**Share of W replaced by Mo required for a target volume per atom in WO2 (P6_3/mmc)**

The share of W replaced by Mo at which the volume per atom of WO2 (P6_3/mmc) reaches 11.258 Å³, within 0.010 Å³, is sought by calculations with PET-OMAD-S+D3(BJ) in UPET. Runs are restricted to 0, 25, 50, 75 and 100 %.

The initial calculation is performed at 0 % and yields 11.389 Å³. 50 % was chosen next and gave 11.255 Å³. It was selected because the first run, made at an extreme setting, gave a value that was too high, which leaves only the settings on one side.

The target of 11.258 Å³ is thereby met within the tolerance. No further runs are needed. An interpolation between the runs gives about 48.9 % for exactly 11.258 Å³.